The target is an effective hole mass of 0.387 mₑ for AlIn3B2N6 (Cm), with a tolerance of 0.004 mₑ. The setting varied is the pressure. Each run uses PBEsol in CP2K 2026.2. The crystal structures were relaxed beforehand with r2SCAN. Only the settings 0, 2.5, 5 and 10 GPa were available for the runs.

We begin at 0 GPa. The result is 0.361 mₑ. Since the first setting lies at one end of the range, a result that is too low leaves only one side open. The search moves to 2.5 GPa. This run gives 0.385 mₑ. The result falls within the tolerance. In total, the search took two runs.